The search concerns 10 crystals of space group Pm that contain tellurium. The aim is to find one with a band gap of 1.163 eV ± 0.050 eV, calculating the candidates one at a time with PW91 in GPAW 26.7.0. The geometries come from an earlier relaxation with PBE.

The table gives the known mean atomic mass for every candidate.

| candidate | mean atomic mass (u) |
|---|---|
| Mg4TeSeS2 | 45.99 |
| Sn2Te2SeS | 100.61 |
| Cd4Te2SeS | 101.98 |
| Mg3CdHg2Te6 | 112.68 |
| Pt2Te2SeS | 126.07 |
| Pd2Te2SeS | 96.51 |
| Ge2TeS | 76.23 |
| Zn4TeSeS2 | 66.53 |
| Ge4Sn2Te4SeS | 95.78 |
| Mg2Zn2TeSeS2 | 56.26 |

The choice is guided by earlier results for crystals of space group Pm that contain tellurium. In these, a higher mean atomic mass mostly accompanies a smaller band gap.

For the first candidate, Zn4TeSeS2, the calculated band gap is 0.827 eV. To raise the value, a candidate with a lower mean atomic mass is taken: Mg2Zn2TeSeS2, at 56.26 u. The result is 1.022 eV. A linear estimate places the target at a mean atomic mass of about 48.83 u. Among those not yet calculated, Mg4TeSeS2 comes closest with 45.99 u. It yields 1.952 eV. The search yields no result. By the rule of the search and the values obtained so far, the required mean atomic mass is between 45.99 u and 56.26 u. The candidates not yet tried all fall outside this range. The closest value, 1.022 eV, belongs to Mg2Zn2TeSeS2.